**A target minimum direct gap among crystals that contain tellurium**

Using r2SCAN+rVV10 in VASP 6.6.1, we calculate the minimum direct gap of 14 crystals that contain tellurium one at a time until one comes to 0.751 eV, within 0.040 eV.

For every candidate we already know the mean atomic mass, given in the following table.

| candidate | structure | mean atomic mass (u) |
|---|---|---|
| W3MoTe8 | P-6m2 | 139 |
| PbTe | zinc blende | 167 |
| GaTe | P-6m2 | 99 |
| Te2C | rutile | 89 |
| Pb4TeSe2S | Pm | 143 |
| Pb2TeSe | Pmn2_1 | 155 |
| ZnTe | zinc blende | 96 |
| Te2C | Pa-3 | 89 |
| Cd4Te3S | Cm | 108 |
| Pb3TeSe2 | C2/c | 151 |
| SbAsTe2Se | R3m | 106 |
| Sb4Te3S3 | Cm | 97 |
| W3MoTe8 | Imm2 | 139 |
| Zn2TeS | P-4m2 | 73 |

Previous results for crystals that contain tellurium point to a simple trend, in which those with a higher mean atomic mass mostly have a smaller minimum direct gap. The choice of candidates follows this trend.

W3MoTe8 (Imm2) goes first, with a minimum direct gap of 1.019 eV.

The value is too high. Pb2TeSe has a higher mean atomic mass, namely 155 u, so it comes next, giving 0.733 eV.

So this is the crystal in question, and no further candidates need to be checked.